Which biaxial strain in the (010) plane brings the mean nearest-neighbour distance of BaTiAg2Se4 (I222) to 2.5617 Å within 0.0010 Å? Runs with PET-MAD-S 1.6 in UPET 0.3.1 answer this. We can only run the calculations at -3, -2, -1 and 0 %.

First run: 0 %, giving 2.5763 Å. So far the result is too high. We know that stretching a crystal usually moves its atoms apart. This points to -1 %, which gives 2.5719 Å. From the last two runs, a straight line hits the target at roughly -3.3 %. At -3 %, the closest setting, the result is 2.5585 Å. Between -3 % and -1 % the value crosses the target. The next run, at -2 %, gives 2.5652 Å. No setting meets the target. -3 % and -2 % are neighbours, and the target of 2.5617 Å lies between their results. Neither is within the tolerance. The closest is -3 %, with 2.5585 Å. A straight line between the two reaches 2.5617 Å at about -2.5 %.